# A search among crystals of space group R3m for a chosen maximum zone-centre phonon frequency without LO shift

Among 14 crystals of space group R3m, we look for a maximum zone-centre phonon frequency without LO shift of 104.5 cm⁻¹, within 10.0 cm⁻¹. Calculations with PET-OMat-S in UPET 0.3.1 test the candidates one after another. Earlier calculations give the volume per atom of each candidate. The table lists them.

| candidate | volume per atom (Å³) |
|---|---|
| ZrHfWMo3 | 18.305 |
| GaIn3As4 | 28.223 |
| Ga5As4P | 23.211 |
| InAuTe2 | 34.880 |
| ZnCd4Te3S2 | 30.714 |
| AgAuI2 | 35.490 |
| AuSnTeSe | 25.663 |
| Zn5Hg2Te6S | 30.174 |
| InCu2BiSb2 | 24.240 |
| Al5SbAs3P | 24.211 |
| In2AsN | 22.312 |
| Nb3V3Mn2 | 14.507 |
| Cd5Hg3Se4S4 | 28.297 |
| BiAs | 28.876 |

The choice is guided by earlier results. In crystals of space group R3m, a larger volume per atom mostly comes with a lower maximum zone-centre phonon frequency without LO shift. First up: InAuTe2, with a maximum zone-centre phonon frequency without LO shift of 165.4 cm⁻¹. Too high. We move to a larger volume per atom and pick AgAuI2 (35.490 Å³). The result is 109.7 cm⁻¹. The result matches 104.5 cm⁻¹ within the tolerance. The search among the crystals stops here.